### Finding the pressure at which Ti2NiMo3 (Cm) reaches a wanted volume per atom

For Ti2NiMo3 (Cm), we ask which pressure gives a volume per atom of 14.96 Å³, with a tolerance of 0.03 Å³, and answer it with MACE-MPA-0 runs in MACE. Runs can be performed at 0, 1.5, 3 and 6 GPa, but not at any intermediate setting.

The first calculation, at 0 GPa, yields 15.26 Å³. The result so far is too high. Since pressure lowers the volume per atom, we move to 1.5 GPa, which gives 15.12 Å³.

The last two runs suggest, on a straight line, a setting of about 3.2 GPa. We use 3 GPa and get 14.98 Å³. This matches the target of 14.96 Å³ within the tolerance, so the search ends.